Strain along the line at right angles to a shortest lattice vector under uniaxial stress required for a target minimum direct gap in MoTe2 (single layer)

Target: a minimum direct gap of 1.154 eV for MoTe2 (single layer), to within 0.005 eV. Variable: strain along the line at right angles to a shortest lattice vector under uniaxial stress. Calculations: PBEsol, GPAW 26.7.0. Calculations are available only at -1.6, -0.8, 0, +0.8 and +1.6 %.

Run 1: 0 %, result 1.192 eV. Too high, and with a single point the direction is undetermined. A second run at +0.8 % yields 1.165 eV.

A further step in the same direction, to +1.6 %, gives 1.141 eV. Neither +0.8 % nor +1.6 % gives a result within the tolerance, although the target 1.154 eV lies between their results and no setting lies between them. The better of the two is +0.8 %, at 1.165 eV. The linear estimate for the target is about +1.17 %.